Finding a crystal with a given band gap among crystals that contain titanium

We look for a crystal with a band gap of 2.14 eV, allowing 0.08 eV. There are 10 candidates, all crystals that contain titanium. The calculations use HSE03 in VASP, one candidate at a time. Relaxation of the structures was done earlier, with PBE+D3(BJ).

The table below gives the known mean atomic mass of each candidate.

```
candidate   structure  mean atomic mass (u)
ZrTi3N4Cl4       Cmm2                 36.05
Ti3SnN4Cl4       Cmm2                 38.34
TiCl4            P2/c                 37.93
TiMoS4             Pm                 45.34
Hf2TiSnS8          Pm                 65.00
Hf2TiS6          C2/m                 66.36
TiSeS            P3m1                 52.97
HfTiS4          P-3m1                 59.10
TiSe2       CdI2 type                 68.60
HfTi3N4Cl4       Cmm2                 43.33
```

Earlier results for crystals that contain titanium help here. In these, the band gap is mostly smaller when the mean atomic mass is higher.

1. Start with TiSe2. The result is 0.00 eV.
2. This is too low, so we need a lower mean atomic mass. HfTi3N4Cl4 has 43.33 u. Its result is 1.61 eV.
3. The value is too low. A lower mean atomic mass should help, so we try TiCl4 (37.93 u). It gives 3.39 eV.
4. Draw a straight line through the last two results. It meets the target at a mean atomic mass of about 41.72 u. So we try Ti3SnN4Cl4, whose mean atomic mass is 38.34 u. It gives 2.09 eV.

This crystal matches the target. The search ends.